We seek a crystal with a surface energy of 0.50 J/m², within 0.04 J/m², among 12 films with (11-20) faces. Each candidate is calculated in turn with PBE, using the unnamed code.

Earlier calculations give the mean nearest-neighbour distance of each candidate. The values are listed below.

| candidate | crystal structure | film | mean nearest-neighbour distance (Å) |
|---|---|---|---|
| La2ScFeO6(11-20) | P-6m2 | 5.7 Å | 2.0194 |
| ZnCdTeSe(11-20) | R3m | 10.9 Å | 2.5478 |
| Fe5Ni(11-20) | R-3m | 3.9 Å | 2.3427 |
| AlGaCu2O4(11-20) | P-3m1 | 4.4 Å | 1.8321 |
| InTlP2(11-20) | R3m | 8.5 Å | 2.5753 |
| Hg3TeS2(11-20) | P3m1 | 6.6 Å | 2.5857 |
| CuAuSn2(11-20) | P-6m2 | 6.5 Å | 2.6276 |
| TaVC2(11-20) | R-3m | 7.7 Å | 2.0592 |
| Y2O3(11-20) | P-3m1 | 7.3 Å | 2.1670 |
| MgZnO2(11-20) | P3m1 | 6.6 Å | 1.9239 |
| AlInSbAs(11-20) | P3m1 | 6.6 Å | 2.5654 |
| Ga3SbAs2(11-20) | P3m1 | 6.3 Å | 2.5133 |

Earlier work on films with (11-20) faces links the mean nearest-neighbour distance to the surface energy inversely. Where the mean nearest-neighbour distance is larger, the surface energy mostly falls. This guides the selection.

The calculation begins with ZnCdTeSe(11-20) and yields 0.25 J/m². The result is below the target. Moving to a smaller mean nearest-neighbour distance leads to Ga3SbAs2(11-20), whose mean nearest-neighbour distance is 2.5133 Å. The calculation gives 0.50 J/m². It meets the target of 0.50 J/m² within the tolerance. The search ends after two runs.